Goal: pick, from 14 crystals of two elements, a crystal with a transverse speed of sound of 1.115 km/s within 0.080 km/s. The transverse speed of sound comes from SevenNet-0 runs in SevenNet, one candidate at a time.

We have the mean atomic mass for all candidates in advance, as listed here.

| candidate | mean atomic mass (u) |
|---|---|
| Cd4Ag5 (I4/mmm) | 109.89 |
| WGe2 (I4/mmm) | 109.70 |
| FeCo4 (I4/mmm) | 58.32 |
| TaFe2 (cubic Laves) | 97.55 |
| V3Sb7 (Im-3m) | 100.51 |
| Nb3Bi (Pm-3n) | 121.92 |
| Y2S3 (P-3m1) | 54.80 |
| GaIr (CsCl type) | 130.97 |
| CuIr (P-3m1) | 127.88 |
| CoCu3 (Cmmm) | 62.39 |
| NiS (rock salt) | 45.38 |
| TaW6 (Fmmm) | 183.43 |
| Li5Al4 (P-3m1) | 15.85 |
| CdSe (zinc blende) | 95.69 |

Among crystals of two elements, those with a higher mean atomic mass mostly have a lower transverse speed of sound, according to earlier results. We use this to choose the next candidate.

The first calculation, for WGe2, returns a transverse speed of sound of 1.962 km/s. To bring the value down, we pick a crystal with a higher mean atomic mass, GaIr at 130.97 u. It gives 1.111 km/s. That result matches the target within the tolerance, and this crystal is the one the search looks for.